**Finding the biaxial strain in the (11-20) plane that gives HfZnO3 (R3c) the wanted volume per atom**

Question: which biaxial strain in the (11-20) plane brings the volume per atom of HfZnO3 (R3c) to 11.56 Å³, within 0.03 Å³? We use PBE calculations in VASP 6.6.1 to find out. You can run the calculation at -2, -1, 0, +1 and +2 %, but at no other setting.

We start at 0 %. The result is 11.86 Å³. With −2 % we get 11.57 Å³. We chose this setting because the last value was too high and stretching a crystal usually gives it more volume. We are close enough to 11.56 Å³ now, so we stop. In total we made two runs.